This search runs through 13 crystals that contain ruthenium one at a time, calculating the density of states near the Fermi level with PBEsol in VASP, until one gives 0.608 states/eV per atom within 0.040 states/eV per atom. The structures used here come from a prior relaxation with PBE. Candidates, with their mean atomic mass as already known:

| candidate | structure | mean atomic mass (u) |
|---|---|---|
| MnRu3 | Pmmm | 89.54 |
| Al4CoRu | R-3m | 44.66 |
| RuMo | CsCl type | 98.51 |
| LiTlRu2 | I4/mmm | 103.36 |
| ZrNb2Ru2N5 | Imm2 | 54.92 |
| HfTiNb3Ru5 | Pm | 101.04 |
| Sc3RuC4 | Immm | 35.50 |
| MnCo2RuPb2 | P-3m1 | 114.71 |
| MnCo2RuSn2 | P-3m1 | 85.22 |
| RbRuMoAs2 | I-4m2 | 86.47 |
| PtRu3Si2Ge2 | Amm2 | 87.47 |
| Pt4Ru | I4/mmm | 176.28 |
| Ru2MoSi6 | Immm | 51.84 |

For crystals that contain ruthenium, earlier results link a higher mean atomic mass to a higher density of states near the Fermi level in most cases. Candidates are chosen with this in mind. The first candidate is RuMo. Its density of states near the Fermi level comes out as 2.016 states/eV per atom. Too high. A crystal with a lower mean atomic mass is chosen, Al4CoRu (44.66 u), and gives 0.513 states/eV per atom. A straight line through the last two results puts the target at a mean atomic mass of about 48.06 u. Of the remaining candidates, Ru2MoSi6 comes nearest (51.84 u) and gives 0.263 states/eV per atom. The result for Ru2MoSi6 runs against the expected trend. The mean atomic mass does not fully determine the outcome. Further candidates follow. Since the value is below the target, the search moves to a higher mean atomic mass. MnCo2RuSn2, at 85.22 u, yields 0.465 states/eV per atom. The result falls short of the target. Next comes MnRu3, whose mean atomic mass is higher at 89.54 u. Result: 1.121 states/eV per atom. The result exceeds the target. Next comes RbRuMoAs2, whose mean atomic mass is lower at 86.47 u. Result: 0.608 states/eV per atom. The search ends with this crystal.